## Screening crystals of space group I-42d that contain fluorine by band gap on the k-point mesh

The question here is which of 9 crystals of space group I-42d that contain fluorine has a band gap on the k-point mesh of 3.17 eV, within 0.10 eV. We calculate the band gap on the k-point mesh one candidate at a time, with PBE+U in VASP. Zero stands for any gap under 0.1 eV. From earlier calculations, the volume per atom of every candidate is already known:

| candidate | volume per atom (Å³) |
|---|---|
| NiP2F12 | 12.91 |
| MnAs2F12 | 15.32 |
| NiSb2F12 | 16.06 |
| MnBi2F12 | 18.59 |
| FeAs2F12 | 14.86 |
| V2CdF12 | 17.04 |
| MgV2F12 | 15.07 |
| FeSb2F12 | 16.74 |
| MnIr2F12 | 16.43 |

Among crystals of space group I-42d that contain fluorine, a larger volume per atom has mostly gone with a smaller band gap on the k-point mesh in earlier results, and the search uses this to choose candidates.

The first candidate is NiSb2F12, and its band gap on the k-point mesh comes out at 4.26 eV. Too high, so we pick a candidate with a larger volume per atom. V2CdF12 has 17.04 Å³ and gives 3.20 eV. This is the crystal we were looking for, and the search ends here.